**Selecting a crystal with a target effective hole mass from crystals of space group P3m1**

From 11 crystals of space group P3m1, a crystal with an effective hole mass of 0.67 mₑ, within 0.02 mₑ, was sought. Each candidate was calculated individually with GLLB-SC in GPAW. These calculations were performed on structures previously relaxed with LDA.

Values of the band gap from earlier calculations are given for all candidates in the table that follows.

```
candidate,band gap (eV)
HgPbTeSe,0.43
Si7SnC8,1.43
Zn2TeSe,1.22
Zn3TeS2,1.00
Ga3AlN4,4.03
GaBSbP,1.07
CdPbTeSe,1.21
HfSiC2,2.32
MgPbSe2,2.05
MgPbTeSe,1.84
ZnHgS2,1.09
```

For crystals of space group P3m1, previous results indicated that a larger band gap was mostly accompanied by a larger effective hole mass. This trend was used to choose the next candidate.

For Zn3TeS2, the first crystal calculated, the result was 0.29 mₑ. As the last result was too low, the search moved to a larger band gap and took HfSiC2 (2.32 eV), giving 1.14 mₑ. From the last two results, a straight line indicated a band gap of about 1.59 eV. Of the crystals not yet calculated, Si7SnC8 (1.43 eV) was closest and gave 0.67 mₑ. The target was reached with Si7SnC8, which gave 0.67 mₑ after three runs in total.